# ZrHf3O8 (P-4m2) and biaxial strain in the (001) plane: a step-by-step search for a wanted mean nearest-neighbour distance

In this example we want to find the biaxial strain in the (001) plane at which the mean nearest-neighbour distance of ZrHf3O8 (P-4m2) comes to 2.032 Å, within 0.002 Å. We answer this with calculations using PET-OMAD-S in UPET. Only -2.4, -1.2, 0, +1.2 and +2.4 % are available as settings for the runs, and any answer must be chosen from among them.

At +2.4 %, the starting point of the search, the result is 2.079 Å. Because the current value is too high, we need to push it the other way. Here a basic physical fact helps: stretching a crystal usually moves its atoms apart. Following it, we choose 0 % and obtain 2.056 Å.

If we draw a straight line through the two most recent results, it meets the target near -2.5 %. We therefore run at -2.4 %, the closest available setting, and get 2.031 Å. That result is close enough to the target, 2.032 Å, and the search ends after three runs.